The target is a minimum direct gap of 1.4 eV, with a tolerance of 0.1 eV. There are 14 crystals of two elements to choose from. Each minimum direct gap comes from a PBEsol+D3(BJ) calculation in Quantum ESPRESSO. Before these calculations, all structures had been relaxed with PBE+D3(BJ).

The mean atomic mass is already known for each candidate. It is listed below.

```
candidate  structure  mean atomic mass (u)
InS             C2/m                  73.4
GaS             R-3m                  50.9
As2Se3        P2_1/c                  77.4
GeF2            Pnma                  36.9
InSe        P6_3/mmc                  96.9
CdCl2          P-4m2                  61.1
InS         P6_3/mmc                  73.4
Sb2Se3          Pnma                  96.1
InSe             R3m                  96.9
InTe        P6_3/mmc                 121.2
CdCl2       fluorite                  61.1
CdCl2           R-3m                  61.1
InSe            C2/m                  96.9
CdCl2      CdI2 type                  61.1
```

For crystals of two elements, earlier data link mean atomic mass and minimum direct gap in opposite directions. A higher mean atomic mass mostly comes with a smaller minimum direct gap. The search follows this link. The first crystal tried is InSe (R3m), with a minimum direct gap of 0.2 eV. The last result is too low. A lower mean atomic mass should help, so As2Se3 (77.4 u) is calculated. It gives 1.0 eV. This lies below the target. Next is InS (C2/m), whose mean atomic mass is lower, at 73.4 u. Its result is 1.4 eV. This matches the target of 1.4 eV within the tolerance. The search ends with this crystal.